### A target transverse speed of sound among crystals of two elements

This search goes through 8 crystals of two elements one at a time, calculating the transverse speed of sound with bond-order in LAMMPS, until one reaches 2.8 km/s within 0.1 km/s. The volume per atom of each candidate is already known from earlier calculations:

```
candidate           volume per atom (Å³)
CdTe (wurtzite)                   34.087
ZnTe (zinc blende)                27.389
GaAs (zinc blende)                22.714
ZnTe (wurtzite)                   27.410
CdTe (P3_121)                     30.474
CdSe (zinc blende)                27.596
GaAs (wurtzite)                   22.714
CdTe (zinc blende)                34.089
```

Earlier results for crystals of two elements suggest that the transverse speed of sound is mostly lower where the volume per atom is larger, and the search uses this as a guide.

We began with CdTe (P3_121), which gives 1.4 km/s. The value is too low, so the next candidate, GaAs (zinc blende), has a smaller volume per atom (22.714 Å³). It yields 2.8 km/s. This meets the target of 2.8 km/s, so it is the crystal in question.